The task: find one of 9 crystals that contain tungsten whose mean nearest-neighbour distance is 2.0026 Å, within 0.0300 Å. We calculate candidates one by one with CHGNet 0.3.0 in the chgnet package.

The mean atomic mass of every candidate is already known. The table lists it.

| candidate | mean atomic mass (u) |
|---|---|
| W2MoO9 (Cmmm) | 50.64 |
| NbW (P4/mmm) | 138.37 |
| WSn3O8 (P2) | 55.66 |
| WMoO5 (I4mm) | 51.40 |
| VWO5 (Pmn2_1) | 44.97 |
| Hg3WPb3Sb2O14 (P321) | 81.51 |
| WMoO5 (Amm2) | 51.40 |
| W2MoSi6 (C222) | 70.24 |
| TaCo6W (P4/mmm) | 89.80 |

Among crystals that contain tungsten, a higher mean atomic mass mostly goes with a larger mean nearest-neighbour distance, as earlier results show. This guides our next pick. Candidate one is W2MoO9. The calculation gives 1.9301 Å. The value falls short. We choose WMoO5 (I4mm), whose mean atomic mass of 51.40 u is higher. The calculation yields 1.8790 Å. The rule of thumb fails for WMoO5 (I4mm). Its value moves the wrong way. The mean atomic mass explains only part of the trend. The search continues. We need a higher value, so we move to a higher mean atomic mass. WSn3O8 has 55.66 u and gives 2.0223 Å. This is the crystal we are looking for, so the search ends.